The goal was to identify which of 16 crystals that contain carbon has a Young's modulus of 526.14 GPa to within 20.00 GPa. For this purpose, the Young's modulus was calculated with PBEsol in the unnamed code, one candidate after another.

The candidates and their formation energy, taken from earlier calculations, are summarised in the following table.

| candidate | formation energy (eV/atom) |
|---|---|
| NbAlC2 (P3m1) | 0.04 |
| TaNbVC3 (I4mm) | -0.57 |
| TiTaCN (P4/mmm) | -1.19 |
| MgZn2C3N6 (C2/m) | -0.24 |
| TaWCN (P-6m2) | -0.64 |
| VWC2 (R3m) | 0.29 |
| Mn2FeAs6C6 (P-31m) | 1.36 |
| HfAl2W3C2 (P3m1) | -0.23 |
| Nb4CN3 (Fmm2) | -1.08 |
| Si3GePb2C6 (P31m) | 0.57 |
| Mg2C (antifluorite) | 0.24 |
| TiCrSiC3 (P3m1) | 0.13 |
| Ta3NbC2 (P3m1) | -0.64 |
| Ta3PC2 (R32) | -0.28 |
| V4SiC3 (P6_3/mmc) | -0.60 |
| GeSn2C (P-4m2) | 0.63 |

Among crystals that contain carbon, earlier results indicate that a higher formation energy is mostly accompanied by a lower Young's modulus. This relation was used to select the next candidate.

The first candidate, HfAl2W3C2, gives a Young's modulus of 310.18 GPa. As the value lies below the target, the search continued with TiTaCN, which has a lower formation energy of -1.19 eV/atom and gives 507.56 GPa. This crystal is therefore the one sought, and the search ended after two runs.